At which number of layers does the band gap of SnSe (Pnma) come to 1.44 eV, within 0.02 eV? Calculations with GLLB-SC in GPAW answer this. The geometries rest on a prior relaxation with rev-vdW-DF2, a different method from the one used for the values. Runs are possible at 1, 2, 3 and 4 layers only.

At 4 layers, the first calculation gives 1.34 eV.
The first result, from a setting at the end of the range, lies below the target. The remaining settings all lie on one side, and the search picks 3 layers from them. This run returns 1.43 eV.
With this result inside the tolerance, the search concludes after two runs.